Selecting from crystals of space group P4/nmm by minimum direct gap

Among 14 crystals of space group P4/nmm, one with a minimum direct gap of 0.754 eV (tolerance 0.100 eV) is sought. Each candidate is calculated separately, r2SCAN+rVV10 in the unnamed plane-wave code.

Earlier calculations give the formation energy of each candidate:

```
candidate  formation energy (eV/atom)
Pb2SeS                        -0.6968
NaCuSe                        -0.7097
SnPbCl4                       -1.2250
LaZnPO                        -2.1114
CsNaSe                        -0.9858
LaBiTe2O                      -1.7377
NaAgSe                        -0.7312
LaBiS2O                       -2.0272
MgSnS2                        -0.8738
SnPbBr4                       -0.9970
ZnSnO2                        -1.3382
MgSnSe2                       -0.6808
KLaTiO4                       -3.3263
SnPbF4                        -2.5309
```

Among crystals of space group P4/nmm, a higher formation energy has mostly gone with a smaller minimum direct gap in earlier results. The search uses this to pick candidates.

The first candidate is SnPbCl4. Its minimum direct gap comes out as 2.551 eV.

Too high. MgSnSe2, whose formation energy is -0.6808 eV/atom, is higher in formation energy and gives 0.852 eV.

The result is close enough to 0.754 eV, and the search ends with this crystal.